Target: a minimum optical phonon frequency of 70 cm⁻¹, within 2 cm⁻¹. Candidates: 12 crystals that contain cadmium. Each is calculated with PET-OMat-S in UPET 0.3.1, one at a time. The following table gives the bulk modulus of every candidate. The values come from earlier calculations.

| candidate | structure | bulk modulus (GPa) |
|---|---|---|
| ZnCd7Te8 | P3m1 | 34 |
| MgZn3CdS5 | R3m | 61 |
| MgCd3Hg3Te7 | R3m | 33 |
| BeCd2Se3 | Cc | 52 |
| ZnCdSb4 | F222 | 30 |
| Zn3Cd3TeS5 | P3m1 | 54 |
| MgCd2AsP | P3m1 | 54 |
| Mg4CdO5 | I-4m2 | 109 |
| Al3CdNi12 | P4/mmm | 173 |
| Cd3CoAgPd3 | P4mm | 94 |
| Cd4HgTe4Se | R3m | 35 |
| Mg3Cd3SeS5 | Cm | 52 |

Among crystals that contain cadmium, earlier results link a higher bulk modulus to a higher minimum optical phonon frequency in most cases. We use this to choose. ZnCd7Te8 is calculated first. The minimum optical phonon frequency is 15 cm⁻¹. This is too low. A crystal with a higher bulk modulus is next: Cd3CoAgPd3, with 94 GPa. It gives 71 cm⁻¹. This is the crystal sought. The search ends after two runs.